### Finding the biaxial strain in the (010) plane that gives ZrTi2N3 (C2/m) a chosen in-plane stress

Which biaxial strain in the (010) plane gives ZrTi2N3 (C2/m) an in-plane stress of 9.436 GPa, to within 1.000 GPa? r2SCAN runs in VASP 6.6.1 settle this. The accessible settings are limited to -2.4, -1.2, +1.2 and +2.4 %.

At +2.4 % the first run gives 11.960 GPa. The result so far is too high. As more stretching needs more tensile stress, the search moves to −1.2 %, which yields −6.869 GPa. The runs at −1.2 % and +2.4 % bracket the target. A run at +1.2 %, between them, gives 6.307 GPa. Neither +1.2 % nor +2.4 %, which are neighbours, gives a result within the tolerance of the target, although 9.436 GPa lies between their results. The best is +2.4 % at 11.960 GPa. Interpolating linearly gives about +1.9 % for the target.

The table lists every run, in order of execution.

| strain (%) | in-plane stress (GPa) |
|---|---|
| 2.4 | 11.960 |
| −1.2 | −6.869 |
| 1.2 | 6.307 |